The question here is what biaxial strain in the (0001) plane brings the mean nearest-neighbour distance of Si3Sn (P3m1) to 2.437 Å, to within 0.002 Å. Calculations with PET-MAD-S 1.6 in UPET answer it. The runs are limited to the following settings: -2, -1, 0, +1 and +2 %.

The first calculation, at 0 %, gives 2.422 Å. The value so far is too low. Since stretching a crystal usually moves its atoms apart, the next run goes to +1 %, which gives 2.431 Å. Drawing a straight line through the last two results puts the target near +1.7 %. I ran the nearest setting, +2 %, and got 2.440 Å. Neither +1 % nor +2 % gets within the tolerance, although the target of 2.437 Å lies between their results and the two settings are neighbours. Closest result: 2.440 Å, from +2 %. By linear interpolation the target corresponds to about +1.7 %.